The target is a change in volume per atom of -4.419 % for TiTaMoC3 (P3m1). A deviation of up to 0.200 % is acceptable. We change the pressure and calculate with HSE06 in VASP 6.6.1. Keep in mind that only a few settings are available. They are 4, 8, 12 and 16 GPa.

At 4 GPa, the first calculation yields -1.168 %.

The first run sat at one end of the range of settings, and its result came out too high. That leaves settings on one side only. The next run, at 12 GPa, gives -3.342 %.

A straight line through the two latest points crosses the target at roughly 16.0 GPa. So we go to 16 GPa, the nearest setting. This gives -4.326 %.

The result is close enough to the target of -4.419 %. We can stop the search now.